## Finding the share of Te replaced by S that gives HgTe (zinc blende) a target lattice parameter a

Using UPET 0.3.1 at the PET-OMat-S+D3(BJ) level, we searched for the share of Te replaced by S giving HgTe (zinc blende) a lattice parameter a of 6.2417 Å, within 0.0300 Å. Only 0, 25, 50, 75 and 100 % can be used as settings for the runs.

The run at 25 % comes out at 6.3980 Å. That is too high, and one run does not show which way to go, so we tried 0 % next, which gives 6.5532 Å. The last two points, joined by a straight line, meet the target at about 50 %. We used 50 %, the nearest setting, which gives 6.2414 Å. That meets the tolerance, and the search finishes after three runs.

The table below summarises each run in turn, in the order carried out.

```
share replaced (%),a (Å)
25,6.3980
0,6.5532
50,6.2414
```